### Finding the share of Ge replaced by Si for a set density in Ge2N2O (Cmc2_1)

Runs with PBE in Quantum ESPRESSO 7.5 determine the share of Ge replaced by Si at which Ge2N2O (Cmc2_1) has a density of 4.10 g/cm³, within 0.08 g/cm³. Only the settings 0, 25, 50, 75 and 100 % are available for this search.

Starting at 50 %, the calculation gives 3.65 g/cm³.

The value is too low, and a single run gives no direction, so the next run uses 75 %. It yields 3.21 g/cm³.

A straight line through the two latest results meets the target near 24 %. The closest available setting is 25 %, which gives 4.05 g/cm³.

This result is close enough to 4.10 g/cm³, and the search ends after three runs.